For Ti2Fe4SnC (P4/mmm), we search for the biaxial strain in the (100) plane that brings the volume per atom to 11.20 Å³, allowing a deviation of 0.03 Å³. All runs use r2SCAN in the unnamed code. Only the following settings are available for runs: -3.6, -2.4, -1.2 and 0 %.

The run at 0 % comes first and gives 11.62 Å³. Our current result is too high. We know that stretching a crystal usually gives it more volume, and this tells us to move to -2.4 %. There the value is 11.30 Å³.

The linear estimate from the last two runs is about -3.2 %. The nearest setting we can use is -3.6 %, and it yields 11.13 Å³. We are left with two neighbouring settings, -3.6 % and -2.4 %, whose results bracket the target of 11.20 Å³ without either falling within the tolerance. The closer result belongs to -3.6 %: 11.13 Å³. A straight line through both results meets the target at about -3.1 %.